Using PET-OMAD-S in UPET 0.3.1, I searched for the pressure that brings the maximum zone-centre phonon frequency without LO shift of Ru (hcp) to 266 cm⁻¹, within 1 cm⁻¹. The settings are limited to 0, 3, 6 and 9 GPa, so any run has to use one of them.

The search began at 0 GPa, with a result of 254 cm⁻¹. My first run used a setting at one end of the available range, and its value was already too low. That left only the settings on one side, so I ran 6 GPa next, which gave 266 cm⁻¹. Since this lies within the tolerance, no further runs were needed. The search took two runs in total.